**Matching a wanted elastic constant C11 within a set of crystals of space group R-3m**

We look for an elastic constant C11 of 95.8 GPa, within 1.0 GPa, among 16 crystals of space group R-3m. Each candidate is calculated separately. The method is rVV10, the unnamed program.

The mean nearest-neighbour distance of every candidate is known from earlier calculations. Here they are.

```
candidate,mean nearest-neighbour distance (Å)
Ge4Te3Se,2.7129
Sn3TeSe8,2.7932
Sb2Te2Se,3.0467
GeI2,3.0559
Bi2TeSe2,3.0037
Sc2TeSe2,2.7254
GeBi2Te4,3.0921
Ga2Te2Se,2.7961
Bi2Sb2S3,2.8663
GeSnSb4Te8,3.0875
NiCl2,2.4202
Sc2Te2Se,2.8565
Ge4TeSe3,2.6356
PbAs2Te2S2,2.8606
Sc2SnTe4,2.9870
GeBiSbTe4,3.0713
```

Among crystals of space group R-3m, a larger mean nearest-neighbour distance mostly goes with a lower elastic constant C11. Earlier results show this. It guides our choice. First we calculate Ga2Te2Se. Its elastic constant C11 is 70.6 GPa. The result is too low. A crystal with a smaller mean nearest-neighbour distance should help. We choose NiCl2, at 2.4202 Å, and get 96.0 GPa. It is within the tolerance, so the search ends with this crystal.